ZrWN2 (P-6): setting the volume per atom by biaxial strain in the (0001) plane

This section looks for the biaxial strain in the (0001) plane that brings the volume per atom of ZrWN2 (P-6) to 11.080 Å³ within 0.020 Å³. Each run is a PBEsol calculation in SIESTA. You can pick from -3, -2, -1 and 0 %, and no other settings are possible for the runs.

We start at −1 % and get 11.406 Å³. It helps to remember that stretching a crystal usually gives it more volume. Our value is too high, so −3 % is the next setting on the right side, and it gives 11.086 Å³. That is close enough to 11.080 Å³, and the search ends after two runs.